The search covers 13 crystals that contain tin, of which one with a maximum zone-centre phonon frequency without LO shift of 653.60 cm⁻¹, to within 30.00 cm⁻¹, is required. Each candidate is calculated individually with SevenNet-l3i5 in SevenNet 0.13.0.

Previous calculations supply the following values of the volume per atom for the candidates.

| candidate | structure | volume per atom (Å³) |
|---|---|---|
| Cu7Ag2Sn2Sb | P3m1 | 15.9 |
| LiAlSn2O6 | Pmm2 | 12.6 |
| CdSn4S5 | I4/mmm | 24.5 |
| BaNiWSnO6 | F-43m | 13.3 |
| Ca2RuSnO6 | P4/mmm | 12.8 |
| Ce2SnO6 | P-3m1 | 12.9 |
| ZrSnPb2O6 | Cm | 14.9 |
| Si2GeSnO8 | P2/m | 9.4 |
| Mn3GaCo3Sn | P4mm | 12.5 |
| Ti2SnPbS6 | P4/mmm | 21.7 |
| SnC | rock salt | 13.7 |
| CoRu2Sn | Heusler | 14.7 |
| Sn3N4 | I-43d | 15.7 |

Earlier results for crystals that contain tin show that those with a larger volume per atom mostly have a lower maximum zone-centre phonon frequency without LO shift, and this guides the choice of candidates.

The first candidate is Ti2SnPbS6, for which the maximum zone-centre phonon frequency without LO shift comes out as 406.24 cm⁻¹. This result is too low, so a crystal with a smaller volume per atom is taken next: Sn3N4, with a volume per atom of 15.7 Å³. It gives 669.01 cm⁻¹. The result matches the target of 653.60 cm⁻¹, so this crystal is the one sought.